### Which of the crystals of space group P3m1 has the wanted maximum zone-centre phonon frequency without LO shift

MACE-MPA-0 calculations in MACE are run one candidate at a time to find which of 9 crystals of space group P3m1 has a maximum zone-centre phonon frequency without LO shift of 318 cm⁻¹, within 20 cm⁻¹. Earlier calculations give the mean nearest-neighbour distance for each candidate, as listed below.

```
candidate  mean nearest-neighbour distance (Å)
LaLuY2O6                                  2.31
FeMoSbP                                   2.42
ZnBeS2                                    2.18
MgSnN2                                    2.07
LaLu2AlO6                                 2.15
In4Co3Au                                  2.62
Al6CoNiRu                                 2.45
InCoAgPd3                                 2.70
TiCrMoN3                                  2.08
```

Among crystals of space group P3m1, a larger mean nearest-neighbour distance has mostly gone with a lower maximum zone-centre phonon frequency without LO shift in earlier results. The search uses this as a guide.

The search begins with LaLu2AlO6, which gives 640 cm⁻¹.

In4Co3Au follows, as its mean nearest-neighbour distance of 2.62 Å is larger and the last result was too high. The result is 201 cm⁻¹.

A straight line through the last two results puts the target at a mean nearest-neighbour distance of about 2.49 Å. Of those left, Al6CoNiRu comes nearest (2.45 Å), and it gives 295 cm⁻¹.

Using a straight line through the last two results, the target mean nearest-neighbour distance is about 2.41 Å. Among the remaining candidates FeMoSbP is closest, at 2.42 Å, and yields 304 cm⁻¹.

That value lies within the tolerance, and the search among crystals ends here after four runs.